### Selecting from crystals of three elements for a required volume per atom

The question here is which of 10 crystals of three elements has a volume per atom of 11.26 Å³, within 0.60 Å³. We calculate the volume per atom for one candidate at a time, using SevenNet-0 in SevenNet 0.13.0. The table below lists the mean atomic mass of each candidate, which is already known.

```
candidate  structure  mean atomic mass (u)
LuTaO4        P2_1/c                    70
Ga4SbAs3       P-43m                    78
HfTi3N4         Cmmm                    47
Mg3Al2N4        C2/c                    20
Ga2InP3         P3m1                    58
CaTiO3        I4/mcm                    27
ZrTiSi2       P2_1/m                    49
Ge3Sn2Pb3         Pm                   135
TaMoN2         P-3m1                    76
Co2Ru3Mo3        R32                    89
```

To choose among the candidates, we relied on a trend seen in earlier results for crystals of three elements: a higher mean atomic mass mostly comes with a larger volume per atom.

1. The first candidate is Ga4SbAs3, and its volume per atom comes out as 25.17 Å³.
2. The result is above the target. We therefore pick Mg3Al2N4, whose mean atomic mass is lower at 20 u, and obtain 11.07 Å³.

This crystal is the one the search was after. Finding it took two runs in total.